One candidate at a time, HISS calculations in the unnamed plane-wave code give the band gap of 11 crystals of three elements, until one reaches 4.6 eV within 0.2 eV. The underlying structures come from a prior relaxation with r2SCAN.

Each candidate's mean atomic mass is already available, as listed below.

| candidate | structure | mean atomic mass (u) |
|---|---|---|
| BaTiO3 | R3m | 47 |
| MgSn2O3 | P3m1 | 52 |
| GeBi2Te4 | I-4m2 | 143 |
| NiPd2Sn4 | Cm | 107 |
| GeSb2Te4 | I-4m2 | 118 |
| BaPtSi3 | I4mm | 83 |
| Ga2AsP | Cm | 61 |
| Li2GeF6 | P321 | 22 |
| LiIO3 | P6_3 | 36 |
| SiGe2Pb3 | P3m1 | 132 |
| Ti3MoSi2 | P-3m1 | 49 |

The choice is guided by earlier results for crystals of three elements: where the mean atomic mass is higher, the band gap is mostly smaller. We start with Ti3MoSi2, which gives 0.0 eV. Since the value falls short of the target, Li2GeF6 follows, with a lower mean atomic mass (22 u) and a result of 10.4 eV. The last two results, joined by a straight line, point to a mean atomic mass of about 37 u. The nearest candidate left is LiIO3 (36 u), which gives 5.9 eV. By a straight line through the two latest results, the target lies near a mean atomic mass of 40 u. BaTiO3, at 47 u, is nearest and gives 4.7 eV. This crystal satisfies the target within tolerance and is the one sought.